For TiAl (P4/mmm), the question is at which biaxial strain in the (001) plane the maximum zone-centre phonon frequency without LO shift reaches 405.3 cm⁻¹, within 0.9 cm⁻¹. Calculations with EAM in LAMMPS answer it one run at a time. Only the following settings can be computed: -3, -1.5, 0, +1.5 and +3 %.

The first run, at +3 %, gives 402.6 cm⁻¹. The first run already used a setting at one end of the available range, and its result came out too low. That leaves only settings on one side to try, so the next run uses +1.5 %. It gives 406.9 cm⁻¹. Two adjacent settings, +1.5 % and +3 %, produce results on opposite sides of 405.3 cm⁻¹, but both are too far from it to count. The search therefore finds no suitable setting. The closest result belongs to +1.5 %, at 406.9 cm⁻¹, and linear interpolation between the two puts the target near +2.1 %.